**How the biaxial strain in the (001) plane controls the strain normal to the plane of TiMo (Cmmm)**

Here the task is to find which biaxial strain in the (001) plane gives TiMo (Cmmm) a strain normal to the plane of 0.474 %, within 0.100 %, and PBE calculations in Quantum ESPRESSO 7.5 do the work. We're limited here, because the only settings available for a run are -1, -0.5, +0.5 and +1 %.

We start at +1 %, which gives -1.051 %.

The value so far is too low, and since a crystal that is stretched in a plane usually gets thinner across it, the next setting to try is +0.5 %, which gives -0.514 %.

Following a straight line through the last two results lands us near -0.42 %. Running at the closest setting, -0.5 %, we get 0.535 %.

That does it: at -0.5 % we get 0.535 %, which meets the target of 0.474 %, after three runs.